This entry records the search for a crystal, among 11 crystals of space group I4/mmm, with a formation energy of -3.35 eV/atom, within 0.10 eV/atom. The formation energy is calculated with PBEsol in Quantum ESPRESSO, one candidate at a time. Each candidate is listed below with its previously known mean atomic mass.

| candidate | mean atomic mass (u) |
|---|---|
| Hf3Ti2O10 | 52.75 |
| SrLi2Nb2O7 | 33.28 |
| Sr5Se4O | 77.00 |
| CoAg2 | 91.56 |
| Ti2Pd | 67.38 |
| NiW2 | 142.12 |
| Al2CuAg2 | 66.65 |
| Ge5Se4O | 69.50 |
| Ag3ClF2 | 66.18 |
| YNi2B2C | 39.99 |
| Ca2PbO4 | 50.19 |

In earlier results for crystals of space group I4/mmm, those with a higher mean atomic mass have, for the most part, a higher formation energy. The selection of candidates takes this into account. The first candidate is NiW2, whose formation energy comes out as 0.28 eV/atom. With the value too high, Hf3Ti2O10 is chosen next for its lower mean atomic mass of 52.75 u. The calculation returns -3.28 eV/atom. The deviation from the target is within the tolerance, which identifies this crystal as the one sought.